# Target lattice parameter a of CoCu3 (Cmcm) by varying the share of Cu replaced by Au

Question: which share of Cu replaced by Au gives CoCu3 (Cmcm) a lattice parameter a of 7.2953 Å, to within 0.0200 Å? Runs with SevenNet at the SevenNet-0 level settle it. Runs are available only at 0, 4.17, 8.33 and 16.67 %.

First result: 7.3764 Å, at 4.17 %. The value is too high. With only one point, the direction is unclear, so we try 16.67 %, which gives 7.6004 Å. Wrong direction, so we switch to 0 % on the other side and obtain 7.2994 Å. That matches 7.2953 Å within tolerance, so the search stops here, after three runs.